Matching a required effective electron mass within a set of crystals of space group Pm-3m

Target: an effective electron mass of 0.162 mₑ, within 0.010 mₑ, among 12 crystals of space group Pm-3m. Each candidate is calculated with PBE in Quantum ESPRESSO, one after the other.

The following table lists the minimum direct gap for each candidate, taken from earlier calculations.

| candidate | minimum direct gap (eV) |
|---|---|
| Ca3SbN | 0.4 |
| BaSr3F8 | 6.7 |
| Ca3PCl3 | 1.8 |
| Ba3SrO4 | 2.2 |
| Sr3CdF8 | 4.9 |
| Li8S3O | 3.0 |
| K3AuO | 0.6 |
| Sr7CaTi8O24 | 1.8 |
| Sc3InN4 | 0.8 |
| Li8Te3O | 1.7 |
| K3BrO | 0.9 |
| YAl3N4 | 1.4 |

The choice of candidate follows a trend from earlier results for crystals of space group Pm-3m: where the minimum direct gap is larger, the effective electron mass is mostly larger as well.

For Sc3InN4, the first candidate, the result is 0.312 mₑ.

Too high. The next candidate, Ca3SbN, has a smaller minimum direct gap of 0.4 eV and gives 0.169 mₑ.

That is within the tolerance, which ends the search with this crystal.